To find the pressure at which GaSb (I-4m2) has a Fermi velocity of 11.886 ×10⁵ m/s (within 0.010 ×10⁵ m/s), I ran LDA calculations in FLEUR. All geometries come from an earlier relaxation with r2SCAN. We can run the calculations at 0, 0.5, 1 and 1.5 GPa and at no other setting.

I started at 0 GPa, which gives 11.797 ×10⁵ m/s. The opening run was at the limit of the settings and gave too low a value. All other settings are therefore on the same side, and 1 GPa came next. It returned 11.962 ×10⁵ m/s. Linearly, the last two runs point to about 0.54 GPa. The nearest setting is 0.5 GPa, and the calculation there gives 11.884 ×10⁵ m/s. That is within the tolerance, so the search stops here.

Here are all the runs described above, in the order they were made:

| pressure (GPa) | mean Fermi velocity (×10⁵ m/s) |
|---|---|
| 0 | 11.797 |
| 1 | 11.962 |
| 0.5 | 11.884 |